This record covers a search among 11 films that contain bromine for a minimum direct gap of 3.220 eV within 0.100 eV. The minimum direct gap of each candidate was calculated individually, using PBE in GPAW 26.7.0. Previously calculated mean nearest-neighbour distances of the candidates are listed below.

| candidate | crystal structure | film | mean nearest-neighbour distance (Å) |
|---|---|---|---|
| Si3Br(111) | – | 10 Å, H-capped, Br at the surface | 2.3081 |
| Na3BrCl2(11-20) | P-6m2 | 8.0 Å | 2.7279 |
| CsKBr2(11-20) | R-3m | 9.9 Å | 3.3281 |
| SrBr2(100) | Pnma | 17.3 Å | 3.1072 |
| Na2BrCl(11-20) | R-3m | 10.4 Å | 2.8122 |
| Rb2SnBr6(111) | Fm-3m | 6.4 Å | 2.8636 |
| CdBiS2Br(100) | C2/m | 13.3 Å | 2.6099 |
| K3BrCl2(11-20) | P-6m2 | 6.7 Å | 3.0641 |
| K5Br2Cl3(100) | C2/m | 6.6 Å | 2.9912 |
| CsGeBr2Cl(010) | Cm | 12.0 Å | 2.7225 |
| K2SiBrF5(110) | – | 12 Å, Br at the surface | 2.0479 |

Earlier results for films that contain bromine showed that those with a larger mean nearest-neighbour distance mostly had a larger minimum direct gap. This trend was used to choose the next candidate. The first candidate was K3BrCl2(11-20), with a minimum direct gap of 3.958 eV. With the result too high, the search moved to a smaller mean nearest-neighbour distance: Rb2SnBr6(111) (2.8636 Å), which gave 1.737 eV. A straight line through the last two results put the target at a mean nearest-neighbour distance of about 2.9975 Å. Of the remaining candidates, K5Br2Cl3(100) came nearest (2.9912 Å) and gave 3.257 eV. This crystal satisfied the criterion, and the search was closed.